For ScRuGe (P-62m), we look for the biaxial strain in the (0001) plane at which the density equals 7.70 g/cm³ within a tolerance of 0.01 g/cm³. The answer is found by running r2SCAN calculations in VASP at several settings. Because runs are possible only at -3.6, -2.4, -1.2 and 0 %, any setting outside this list lies beyond what the data set can address.

The search begins at 0 %, where the result is 7.49 g/cm³.

The result up to here was too low. Given that stretching a crystal usually lowers its density, the appropriate next setting was -2.4 %, and it gave 7.64 g/cm³.

A straight line through the last two runs reaches the target at about -3.4 %. The nearest available setting is -3.6 %, and the run there gives 7.70 g/cm³.

The value of 7.70 g/cm³ obtained at -3.6 % meets the target, so the search stops here after three runs.

Each run mentioned in this section appears in the table below, arranged in the order of execution.

| strain (%) | density (g/cm³) |
|---|---|
| 0 | 7.49 |
| -2.4 | 7.64 |
| -3.6 | 7.70 |